# Tuning the lattice parameter a of BaO (rock salt) by share of O replaced by S

At what share of O replaced by S does the lattice parameter a of BaO (rock salt) reach 5.7323 Å, within 0.0600 Å? To be settled by MACE-MPA-0 calculations in MACE. Possible settings for the runs: 0, 25, 50 and 75 % only.

Starting at 0 % gives 5.5908 Å.

A value below the target at the end of the range leaves only one direction open. The run with 25 % comes next and gives 5.8690 Å. Neither 0 % nor 25 % is within tolerance, though the target (5.7323 Å) lies between their results and the two are neighbouring settings. The closer of the two is 25 %, with 5.8690 Å. By straight-line interpolation the target would be reached near 13 %.